# Tuning the lattice parameter b of CaGe2O5 (P-1) by share of O replaced by Se

For CaGe2O5 (P-1) I looked for the share of O replaced by Se that gives a lattice parameter b of 5.6279 Å, accepting a deviation of up to 0.0100 Å. The calculations were done with HSE06 in the unnamed plane-wave code. My runs are limited to 0, 3.33, 5 and 10 %.

Starting point: 3.33 %, with a result of 5.5844 Å. Too low. A single run gives no direction, so I added a run at 10 % and got 5.7715 Å. A straight line through the last two runs reaches the target at about 4.9 %. The nearest available setting is 5 %, which gives 5.6255 Å. This is close enough to the target of 5.6279 Å, and the search ends after three runs.